# Finding the biaxial strain in the (010) plane at which Ta2Nb2AsP3 (Cm) reached the in-plane stress we wanted

We wanted to find the biaxial strain in the (010) plane at which Ta2Nb2AsP3 (Cm) had an in-plane stress of -3.6 GPa, give or take 0.8 GPa. For that we ran PBEsol in Quantum ESPRESSO. Only the settings -2.4, -1.2, +1.2 and +2.4 % are admissible for the calculations.

At +1.2 %, the starting point, the calculation gave 3.8 GPa. At this point the value was too high. We knew that more stretching needs more tensile stress, so we moved to -1.2 %, which gave -4.1 GPa. That was within the tolerance, so we stopped there.